### Band gap of Si2Sn (Imma) as a function of thickness of a hydrogen-capped film with (110) faces

We determine, with rev-vdW-DF2 calculations in CP2K 2026.2, the thickness of a hydrogen-capped film with (110) faces that brings the band gap of Si2Sn (Imma) to 3.054 eV within 0.090 eV. Structural relaxation was done separately, with PBE, before these calculations. Calculations are available only at 3.9, 5.8, 7.7 and 9.7 Å.

The search begins at 7.7 Å, with a result of 1.601 eV. The value is below the target. Since a single run gives no direction, a second run follows at 3.9 Å, with 3.055 eV. The target value 3.054 eV is reached within the tolerance, which ends the search.